Among 13 crystals of three elements, a crystal with a minimum direct gap of 6.096 eV within 0.100 eV is sought. The minimum direct gap is calculated for one candidate at a time, with HSE06@PBE in GPAW. The geometries used here were obtained from an earlier relaxation with r2SCAN+D3(BJ).

Known values of mean atomic mass for all candidates are given in the following table.

```
candidate,structure,mean atomic mass (u)
Hg2SO4,P2/c,71
CaH2O2,P-3m1,15
AuBiF4,Cmmm,80
Ga6TeSe5,Cm,78
Sn2SeS3,P2_1/m,69
Al8Se5S3,Cm,44
Sb4Se3S3,P2/m,82
Ga8Te3Se5,P3m1,83
W2MoS6,Cm,73
Al2SeS,P3m1,41
Al3PN2,Amm2,23
ZnSnO2,P2_1/m,54
Ga2InSe3,Cm,82
```

A trend is known from earlier results for crystals of three elements: a higher mean atomic mass mostly goes with a smaller minimum direct gap. It is applied here to guide the choice.

The search starts with Al3PN2, which gives 1.520 eV. With the result too low, CaH2O2 is calculated next, as its mean atomic mass of 15 u is lower. The value obtained is 6.122 eV. The search is concluded after two runs. The candidate CaH2O2 gives 6.122 eV, which meets the target of 6.096 eV.